Ta2O5 (Cmmm): finding the strain along [010] under uniaxial stress that gives the wanted band gap

We calculate the band gap of Ta2O5 (Cmmm) with r2SCAN in VASP 6.6.1 at several values of the strain along [010] under uniaxial stress, and stop when it reaches 2.653 eV within 0.007 eV. All structures have already been relaxed with PBE, and we use them as they are. We restrict the search to -2, -1, 0, +1 and +2 %, since the setup allows runs at these settings only.

We begin with a run at -1 %, which gives 2.555 eV. Too low so far. To learn which way to go, we add a run at -2 %, which gives 2.520 eV. A straight line through the last two runs reaches the target at about +1.8 %. The nearest available setting is +2 %, and it gives 2.656 eV. The result matches 2.653 eV within the tolerance, and the search stops after three runs.